Biaxial strain in the (0001) plane needed for a target band gap in Al2GaP3 (P3m1)

At which biaxial strain in the (0001) plane does the band gap of Al2GaP3 (P3m1) reach 2.59 eV, within 0.01 eV? Calculations with PBE0@PBE in GPAW answer this. Structure relaxation was done with LDA prior to the calculations listed here. Values are available at -2.4, -1.6, -0.8 and 0 %. Other settings have no entries.

We start at −1.6 %. This gives 2.69 eV. This is too high. One run does not show which way to go, so a second run is made at −2.4 %. It gives 2.59 eV. That is within the tolerance. In total the search took two runs.